### Searching over biaxial strain in the (0001) plane for a target density in Si2GeSnC2 (P3m1)

For Si2GeSnC2 (P3m1), we look for the biaxial strain in the (0001) plane that gives a density of 4.803 g/cm³ (within 0.010 g/cm³). Calculations with PBEsol in VASP will tell us. Our choice is limited to 0, +1.2, +2.4 and +3.6 %. Any other setting is outside what we can compute.

We start at 0 %. The result is 4.894 g/cm³. Physics tells us that stretching a crystal usually lowers its density. The value is too high, so we step to +2.4 %. The result is 4.711 g/cm³. A linear estimate from the last two runs puts the target near +1.2 %. We take the closest setting we have, +1.2 %. The result is 4.801 g/cm³. This is within the tolerance, and the search ends. In total we made three runs.